At which strain along [010] under uniaxial stress does the transverse strain of SiGe3N4O2 (P1) reach -0.22 %, within 0.04 %? MACE-MPA-0+D3(BJ) calculations in MACE answer this. Calculations are available only at the following settings: -1.6, -0.8, +0.8 and +1.6 %.

A first run is made at +1.6 %. It gives -0.41 %. It is known that a crystal that is stretched in one direction usually shrinks across it. As the value is too low, the search moves to -0.8 % and obtains 0.19 %. A straight line through the two latest runs gives about +0.84 %. Rounded to the nearest setting, +0.8 %, the run yields -0.21 %. The value falls inside the tolerance around the target, -0.22 %, and the search ends.

The runs described above are listed below in the order in which they were made.

```json
[
  {"strain (%)": 1.6, "transverse strain (%)": -0.41},
  {"strain (%)": -0.8, "transverse strain (%)": 0.19},
  {"strain (%)": 0.8, "transverse strain (%)": -0.21}
]
```